This search determined the biaxial strain in the (0001) plane at which the band gap of AlGaO3 (R32) equalled 3.813 eV within 0.020 eV, using LDA in GPAW. The available settings were limited to 0, +0.5, +1 and +1.5 %, and no runs were made at other values.

At +1 %, the starting point, the result was 3.931 eV. With the result too high and no direction yet known, the next run was placed at 0 %. It gave 4.127 eV.

The straight line through the two most recent results crossed the target near +1.60 %. At +1.5 %, the nearest available setting, the result was 3.824 eV. This lay within the tolerance, and no further settings were tried.